## Finding the right pressure for a chosen lattice parameter a in BaRuO3 (cubic perovskite)

At which pressure does the lattice parameter a of BaRuO3 (cubic perovskite) reach 3.986 Å, give or take 0.003 Å? Calculations with PET-OMat-S in UPET 0.3.1 can answer that. Runs are possible at 0, 2, 4, 6 and 8 GPa, and at no other settings.

At 4 GPa, the first calculation comes out at 4.017 Å. With the current value too high, we can use a simple physical fact. Pressure usually shortens the lattice parameters. Following this, the search moves to 8 GPa and obtains 3.986 Å. This is close enough to the target of 3.986 Å, and the search stops.